**Finding the strain along [0001] under uniaxial stress that gives MgAlInO4 (R3m) a chosen minimum direct gap**

Here the task is to find the strain along [0001] under uniaxial stress that brings the minimum direct gap of MgAlInO4 (R3m) to 2.740 eV, with a tolerance of 0.006 eV. The runs are done with PBEsol in Quantum ESPRESSO 7.5. For this question I work with the settings -2.4, -1.2, 0, +1.2 and +2.4 % only, because those are the ones at which a run can be done.

To start, I take 0 % and get 2.805 eV. So far the result is too high, but one point alone does not show the direction. At -1.2 % I obtain 2.836 eV. A linear estimate based on the last two runs points to about +2.5 %. At +2.4 %, the nearest available setting, the result is 2.740 eV. This is close enough to the target of 2.740 eV, and the search ends after three runs.